The search covers 11 elemental crystals, with a transverse speed of sound of 4.133 km/s, within 0.100 km/s, as the aim. One candidate at a time is calculated with AM05 in SIESTA 5.4.2. The mean nearest-neighbour distance of each candidate, known from earlier calculations, is listed below.

| candidate | structure | mean nearest-neighbour distance (Å) |
|---|---|---|
| Cr | bcc | 2.4366 |
| C | diamond | 1.5429 |
| Sn | diamond | 2.8503 |
| Mg | fcc | 3.1752 |
| Mo | bcc | 2.7115 |
| Al | fcc | 2.8176 |
| Sc | fcc | 3.2279 |
| Ag | fcc | 2.8767 |
| Te | P3_221 | 2.9412 |
| Si | I4_1/amd | 2.4790 |
| W | bcc | 2.7334 |

For elemental crystals, earlier results show that a larger mean nearest-neighbour distance mostly goes with a lower transverse speed of sound, and this guides the choice.

First, Te is calculated, giving 1.798 km/s. The result is too low, which points to a smaller mean nearest-neighbour distance. The next candidate is therefore Cr, with a mean nearest-neighbour distance of 2.4366 Å, and it gives 4.273 km/s. A straight line through the last two results puts the target at a mean nearest-neighbour distance of about 2.4651 Å. Of the crystals left, Si comes nearest, at 2.4790 Å, and gives 4.102 km/s. The crystal sought is thus found, its value meeting the target of 4.133 km/s within the tolerance.